**Mean nearest-neighbour distance of Ta (bcc) as a function of pressure**

The mean nearest-neighbour distance of Ta (bcc) was to be brought to 2.8440 Å, within 0.0030 Å, by choice of the pressure. The runs used EAM in LAMMPS 22 Jul 2025. No runs were possible between or beyond the listed settings, which were 0, 4, 8, 12 and 16 GPa.

The search began at 0 GPa, which gave 2.8613 Å. Because pressure usually brings the atoms closer together and the value so far was too high, the setting 8 GPa was tried next. It gave 2.8254 Å. The last two runs, joined by a straight line, met the target near 3.9 GPa. The next run used 4 GPa, as near as was available, and gave 2.8426 Å. The value lay within the tolerance, which ended the search.